We look for the biaxial strain in the (0001) plane at which the volume per atom of ScGeSbSe4 (R3m) reaches 24.9 Å³, within 0.1 Å³, using r2SCAN+rVV10 in VASP. Runs can only be done at -0.8, 0, +0.8 and +1.6 %.

First, at 0 %: 25.1 Å³. The value so far is too high. Since stretching a crystal usually gives it more volume, the next run uses -0.8 %, which gives 24.9 Å³. This lies within the tolerance of the target, so the search ends after two runs.